The question is which of 9 crystals that contain germanium has a band gap of 0.978 eV, within 0.200 eV. The band gap is calculated with mBJ in VASP 6.6.1, one candidate at a time. The crystal structures had been relaxed with PBEsol before these calculations.

The candidates and their known mean atomic masses are as follows.

| candidate | structure | mean atomic mass (u) |
|---|---|---|
| Mg2SiGeO6 | R3 | 24.53 |
| Y2HfGeO7 | Cm | 49.18 |
| HfTiGe2O8 | I-42m | 41.63 |
| SiGe9 | R3m | 68.18 |
| HfSi2GeO8 | I-4m2 | 36.27 |
| Ge2SnN4 | R3m | 45.71 |
| SiGeSn2O8 | Immm | 38.84 |
| GeSb2Te2Se2 | Imm2 | 104.18 |
| ZnCdGeO4 | Pmc2_1 | 44.92 |

For crystals that contain germanium, earlier results link the mean atomic mass to the band gap. A higher mean atomic mass mostly means a smaller band gap. Candidates are chosen accordingly.

1. The first candidate is Mg2SiGeO6. Its band gap comes out as 6.646 eV.
2. The last result is too high. A crystal with a higher mean atomic mass is next. This is SiGe9, with a mean atomic mass of 68.18 u. It gives 0.917 eV.

This crystal matches the target of 0.978 eV. The search is complete after two runs.